The goal is a formation energy of -0.66 eV/atom, within 0.10 eV/atom. There are 10 crystals that contain aluminium to choose from, and each is calculated with PBE+D3(BJ) in VASP 6.6.1 only when needed. Known from earlier calculations, the volume per atom of each candidate is given in the following table.

| candidate | volume per atom (Å³) |
|---|---|
| Al4In4Se5S3 (Pm) | 25.8 |
| AlIn2Te2S2 (P3m1) | 27.3 |
| Al3GaTe2SeS (P3m1) | 26.5 |
| GdAlO3 (P3m1) | 12.3 |
| AlB3P4 (C2/m) | 15.7 |
| AlHO2 (Pmn2_1) | 7.1 |
| Al2As3P4N3 (P3m1) | 26.6 |
| AlCuSeO (R3m) | 14.8 |
| Al3BN4 (Cmc2_1) | 9.2 |
| Ti2AlPd3Cl2 (I-4m2) | 18.3 |

For crystals that contain aluminium, the volume per atom and the formation energy mostly rise together in earlier results, with a larger volume per atom going with a higher formation energy. The choice below follows this.

As a first candidate, Al3GaTe2SeS gives -0.48 eV/atom. The result is too high, so the search moves to a smaller volume per atom. For Al4In4Se5S3, with 25.8 Å³, the value is -0.61 eV/atom. Here the search ends, since this is the crystal we wanted.